We look for the shear strain ε_xy at which K2S (antifluorite) has a shortest interatomic distance of 3.177 Å. A difference of 0.001 Å is allowed. The runs use PBEsol in the unnamed code. The available settings are 0, +0.29, +0.57, +0.86, +1.14, +1.43, +1.71 and +2 %. Runs at any other setting are not possible.

We begin with +1.71 % and obtain 3.153 Å. The result is too low, and one run cannot tell us which way to move. At +0.86 % we get 3.165 Å.

We draw a straight line through the last two results. It meets the target near +0.01 %. We run at 0 %, the closest setting, and get 3.177 Å. This is close enough to 3.177 Å. The search ends after three runs.